Which of the 12 crystals of four elements has an effective hole mass of 0.697 mₑ, to within 0.050 mₑ? Calculations with LDA in CP2K answer this, taking one candidate at a time. The minimum direct gap of each candidate is known from earlier calculations and is listed below.

| candidate | minimum direct gap (eV) |
|---|---|
| AlGa2SbP2 (Imm2) | 0.71 |
| ScBi2SbSe6 (R3m) | 0.35 |
| Al5SbAs2P2 (R3m) | 0.79 |
| Ga4TeSeS2 (Pm) | 1.53 |
| KYSn2O6 (Amm2) | 2.33 |
| AlGaAg2Te4 (I-4) | 0.67 |
| ZnCdHgTe3 (Imm2) | 0.32 |
| ScAl2InS6 (Cm) | 1.55 |
| Sc2Al2GaN5 (R-3m) | 1.46 |
| Mg5ZnSeS5 (P2) | 2.68 |
| YScGa2N4 (R-3m) | 1.78 |
| Zn3CdSe3S (R3m) | 1.05 |

Earlier results for crystals of four elements show that those with a larger minimum direct gap mostly have a larger effective hole mass. This guides the choice of the next candidate. Starting with KYSn2O6, the calculated effective hole mass is 1.553 mₑ. The result exceeds the target. The next candidate has a smaller minimum direct gap: Zn3CdSe3S (1.05 eV), giving 0.230 mₑ. From a straight line through the two latest results, the minimum direct gap sought is about 1.50 eV, so Ga4TeSeS2, whose minimum direct gap of 1.53 eV is nearest among those remaining, is calculated next. It gives 0.511 mₑ. A straight line through the last two results puts the target at a minimum direct gap of about 1.85 eV. Of the crystals left, YScGa2N4 comes nearest, with 1.78 eV, and gives 0.688 mₑ. With this result the crystal matches the target of 0.697 mₑ within the tolerance, and the search stops.